### Searching crystals of space group Pmmm for a target maximum zone-centre phonon frequency without LO shift

One candidate at a time, PBE calculations in CP2K give the maximum zone-centre phonon frequency without LO shift of 9 crystals of space group Pmmm, until one reaches 413.49 cm⁻¹ within 20.00 cm⁻¹.

The candidates and their mean nearest-neighbour distances, as found in earlier calculations, are these:

| candidate | mean nearest-neighbour distance (Å) |
|---|---|
| CsPbI2Cl | 3.2881 |
| HfSi2SnO8 | 1.9007 |
| Ti2SiGe | 2.6335 |
| SrHfTiPbO6 | 2.1674 |
| NbWMo2Ge8 | 2.7220 |
| TaNbMo2 | 2.7764 |
| TiAlCoMo | 2.6035 |
| TaW2Mo | 2.7638 |
| BaSrGa4 | 2.8841 |

Previous work on crystals of space group Pmmm shows that their mean nearest-neighbour distances and maximum zone-centre phonon frequencies without LO shift mostly move in opposite directions, which guides the selection.

1. The first candidate is SrHfTiPbO6, with a maximum zone-centre phonon frequency without LO shift of 774.04 cm⁻¹.
2. Too high. The next candidate should have a larger mean nearest-neighbour distance, so we take NbWMo2Ge8 (2.7220 Å). Its result is 259.51 cm⁻¹.
3. A straight line through the last two results puts the target at a mean nearest-neighbour distance of about 2.5560 Å. Of the remaining candidates, TiAlCoMo comes nearest, with 2.6035 Å, and it gives 387.85 cm⁻¹.

No crystal meeting the condition was found in three runs. Taken together with the guiding rule, the results narrow the wanted mean nearest-neighbour distance to the interval between 2.1674 Å and 2.6035 Å. The untried candidates all lie outside it, so the search ends. The closest value obtained was 387.85 cm⁻¹, for TiAlCoMo.